The question addressed here is the biaxial strain in the (010) plane needed for the mean nearest-neighbour distance of Si2GeN4 (Cc) to reach 1.7533 Å within 0.0008 Å. It is answered by PBE calculations run in VASP. Calculations are available only at -1, -0.5, 0, +0.5 and +1 %.

Beginning at 0 %, the calculation returns 1.7621 Å.

It is known that stretching a crystal usually moves its atoms apart. Given a result that is too high, the search continued with -1 %, which gave 1.7534 Å.

With this result inside the tolerance, the search is complete.